PBEsol calculations in GPAW are used to find the biaxial strain in the (001) plane at which In4As3P (Pmm2) has a volume per atom of 27.83 Å³, to within 0.06 Å³. Calculations can be done at -2.4, -1.2, 0, +1.2 and +2.4 % only.

The first run, at −1.2 %, gives 27.06 Å³. Current value: too low. It is known that stretching a crystal usually gives it more volume. This points to 0 % as the next setting, and it gives 27.35 Å³. The last two points put the target near +2.0 % on a straight line. Run at +2.4 %, the nearest available, gives 27.87 Å³. This is within the tolerance, so the search ends.